The aim is to identify, from 10 crystals of space group Pm-3m, a crystal whose density equals 9.22 g/cm³ with a tolerance of 0.40 g/cm³. Candidates are calculated one after another with RPBE in the unnamed plane-wave code. The candidates and their known values of the mean atomic mass are given in the following table.

| candidate | mean atomic mass (u) |
|---|---|
| Tl | 204.4 |
| Ta | 180.9 |
| Zn | 65.4 |
| Au | 197.0 |
| Mn | 54.9 |
| Cr | 52.0 |
| La | 138.9 |
| Cs | 132.9 |
| Ti3AlC | 36.5 |
| AlCo3C | 43.2 |

For crystals of space group Pm-3m, earlier data suggest that the density is mostly higher where the mean atomic mass is higher, which is used to direct the search.

We begin with AlCo3C, for which the density is 6.83 g/cm³. As this falls short of the target, a crystal with a higher mean atomic mass is chosen next: Zn, with 65.4 u, which gives 5.67 g/cm³. Contrary to expectation, Zn takes the result further from the target. The mean atomic mass is thus not all that matters, and the search proceeds. Since the result lies below the target, the next candidate should have a higher mean atomic mass. The choice is Cs (132.9 u), giving 1.48 g/cm³. The calculation for Cs runs against the rule of thumb, moving away from the target, so the mean atomic mass cannot be the only guide. We continue with the remaining candidates. Since the result lies below the target, the next candidate should have a higher mean atomic mass. The choice is Tl (204.4 u), giving 9.14 g/cm³. The result agrees with 9.22 g/cm³ within the tolerance, so this crystal is the one sought.